## Finding the pressure at which Rb3Na2Br5 (I4/mmm) has the desired minimum direct gap

To find the pressure at which Rb3Na2Br5 (I4/mmm) has a minimum direct gap of 4.210 eV (within 0.030 eV), I ran PBEsol calculations in Quantum ESPRESSO 7.5. The crystal structures were relaxed with PBE beforehand, and these calculations use those geometries. The set of possible settings is fixed: 0, 2, 4, 6 and 8 GPa.

A first calculation at 0 GPa returns 3.701 eV. The opening run was at the limit of the settings and gave too low a value. All other settings are therefore on the same side, and 2 GPa came next. It returned 3.923 eV. A linear estimate from the last two points puts the target near 4.6 GPa. The closest setting that can be run is 4 GPa, and it gives 4.077 eV. From the last two runs, a linear estimate lands at about 5.7 GPa. At 6 GPa, the closest setting available, the result is 4.209 eV. That meets the target within the tolerance, and the search ends there.